At which pressure does the volume per atom of HfTi2NiSi4 (Pm) reach 14.211 Å³, within 0.090 Å³? This is determined by calculations with PBEsol in VASP 6.6.1. The available settings are limited to 0, 5, 10, 15 and 20 GPa.

Starting at 0 GPa, a value of 14.769 Å³ is found. Result so far: too high. It is known that pressure lowers the volume per atom. Accordingly, 5 GPa was run next and gave 14.199 Å³. At 5 GPa, 14.199 Å³ lies within the tolerance. The search ends after two runs.